At which pressure does the density of SrTi2SnS6 (P4/mmm) reach 4.046 g/cm³, within 0.010 g/cm³? This section answers the question with PBEsol calculations in VASP 6.6.1. Calculations are available at 0, 2, 4 and 6 GPa and at no other settings.

The search begins with a run at 0 GPa, which gives 3.960 g/cm³. At this point the value is too low. It is known that pressure raises the density, so the search moves to 2 GPa. The result there is 4.051 g/cm³. That is close enough to 4.046 g/cm³, and no further runs are needed. For exactly 4.046 g/cm³, interpolation between the runs gives a setting of about 1.89 GPa.